**Locating a target work function among sheets that contain titanium**

The task is to pick, from 12 sheets that contain titanium, a crystal with a work function of 5.62 eV within 0.04 eV. We calculate the work function with LDA in SIESTA 5.4.2, one candidate at a time. We begin from the mean nearest-neighbour distance of each candidate, known from earlier calculations and shown in the table below.

```json
[
  {"candidate": "TiSnSe2S2", "form": "2 layers", "mean nearest-neighbour distance (Å)": 2.4999},
  {"candidate": "TiSnS4", "form": "2 layers", "mean nearest-neighbour distance (Å)": 2.4440},
  {"candidate": "TiWTe4", "form": "single layer", "mean nearest-neighbour distance (Å)": 2.7262},
  {"candidate": "TiTe2", "form": "single layer", "mean nearest-neighbour distance (Å)": 2.7432},
  {"candidate": "TiSeS", "form": "2 layers", "mean nearest-neighbour distance (Å)": 2.4357},
  {"candidate": "ZrTiTe4", "form": "single layer", "mean nearest-neighbour distance (Å)": 2.7799},
  {"candidate": "ZrTiSnSe6", "form": "single layer", "mean nearest-neighbour distance (Å)": 2.5893},
  {"candidate": "TiSe2", "form": "2 layers", "mean nearest-neighbour distance (Å)": 2.5324},
  {"candidate": "HfTiTe2Se2", "form": "single layer", "mean nearest-neighbour distance (Å)": 2.6343},
  {"candidate": "TiSiTe", "form": "single layer", "mean nearest-neighbour distance (Å)": 2.6384},
  {"candidate": "TiSnSe3S", "form": "3 layers", "mean nearest-neighbour distance (Å)": 2.5253},
  {"candidate": "TiVTe4", "form": "single layer", "mean nearest-neighbour distance (Å)": 2.7010}
]
```

For sheets that contain titanium, a larger mean nearest-neighbour distance mostly goes with a smaller work function, as earlier results show. We use this to choose among the candidates. The first candidate is ZrTiTe4, and its work function comes out as 5.09 eV. The result is too low. Following the rule of thumb, we pick TiSiTe, which has a smaller mean nearest-neighbour distance of 2.6384 Å, and obtain 4.99 eV. Here the rule of thumb fails: TiSiTe lies further from the target, which shows that the mean nearest-neighbour distance is not the only factor. Being below the target, this points to a smaller mean nearest-neighbour distance, so we try TiSnS4 at 2.4440 Å. It yields 6.35 eV. From a linear estimate based on the last two candidates, a mean nearest-neighbour distance of about 2.5483 Å should meet the target. The nearest remaining crystal is TiSe2, with 2.5324 Å, and its result is 5.62 eV. This is the crystal we wanted, and the search ended after four runs.